Search over strain along [100] under uniaxial stress for a specified electronic permittivity of Al2GaN3 (Immm)

The aim is to establish, by PBEsol calculations in VASP, the strain along [100] under uniaxial stress at which the electronic permittivity of Al2GaN3 (Immm) equals 5.90 to within 0.01. The settings that can be calculated are -0.8, 0, +0.8 and +1.6 %. Values in between cannot be run.

Starting at 0 %, the value obtained is 5.94. That is too high. To establish the direction, a second run at +1.6 % was made, giving 6.00. A straight line through the last two runs suggests −1.07 %. The nearest setting that can be used is −0.8 %, giving 5.91. This is within tolerance of the target, so the search ends after three runs.

A complete record of the runs, in order of execution, is given in the table below.

| strain (%) | electronic relative permittivity |
|---|---|
| 0 | 5.94 |
| 1.6 | 6.00 |
| −0.8 | 5.91 |